Among 10 crystals that contain ruthenium, we look for one whose density of states near the Fermi level equals 0.992 states/eV per atom, within 0.030 states/eV per atom, calculating one candidate after another with PBE in Quantum ESPRESSO. Earlier calculations provide the following values of the mean nearest-neighbour distance for the candidates.

| candidate | structure | mean nearest-neighbour distance (Å) |
|---|---|---|
| KLaRu2O6 | P4/mmm | 2.12 |
| NiPtRu2 | P3m1 | 2.59 |
| Co3Ru | P-6m2 | 2.50 |
| IrRu2 | Immm | 2.70 |
| TiNbRu2 | Pmma | 2.65 |
| TiRuPb2O6 | I4/m | 2.13 |
| TaRuN2 | P3m1 | 1.98 |
| CaRu2P2 | I4/mmm | 2.50 |
| PtRu2 | P-62m | 2.70 |
| RuRe | P-3m1 | 2.67 |

The choice follows a trend in earlier results for crystals that contain ruthenium: where the mean nearest-neighbour distance is larger, the density of states near the Fermi level is mostly higher as well. A calculation on RuRe opens the search and returns 0.790 states/eV per atom. This is too low, so the next candidate has a larger mean nearest-neighbour distance: IrRu2, at 2.70 Å. It gives 1.005 states/eV per atom. This result meets the target: IrRu2 gives 1.005 states/eV per atom, found after two runs.